Which of 12 films that contain titanium comes to a work function of 3.92 eV, give or take 0.06 eV? To find out, PBEsol calculations in Quantum ESPRESSO are run for one candidate at a time. Earlier calculations have already provided the mean nearest-neighbour distance of every candidate, summarised in the table that follows.

| candidate | crystal structure | film | mean nearest-neighbour distance (Å) |
|---|---|---|---|
| TiNbSi2(010) | Immm | 6.7 Å | 2.569 |
| TiNbN2(001) | I4_1/amd | 6.4 Å | 2.068 |
| TiTaAl3Co(010) | Amm2 | 3.7 Å | 2.461 |
| TiTa2C3(001) | Immm | 9.3 Å | 2.147 |
| Ti3Co2NiSi3(110) | Amm2 | 3.5 Å | 2.324 |
| HfTiNbN3(110) | I4mm | 6.6 Å | 2.092 |
| HfTiN(010) | Cmmm | 11.2 Å | 2.114 |
| TiW2(001) | Fmmm | 20.0 Å | 2.682 |
| TiFe(110) | – | 12 Å, Fe at the surface | 2.470 |
| HfTiN2(100) | C2/m | 9.3 Å | 2.078 |
| TiSe(10-10) | NiAs type | 5.8 Å | 2.530 |
| Hf2TiNi3(010) | – | 15 Å, Ti at the surface | 2.551 |

Among films that contain titanium, a larger mean nearest-neighbour distance has generally gone together with a larger work function in earlier results, which helps to decide which candidate to try. The crystal HfTiNbN3(110) comes first, and its work function turns out to be 2.73 eV. As the result is too low, the search moves to a larger mean nearest-neighbour distance and takes TiSe(10-10) (2.530 Å), which comes out at 3.91 eV. This meets the target of 3.92 eV within the tolerance, so this crystal is the match, after two runs.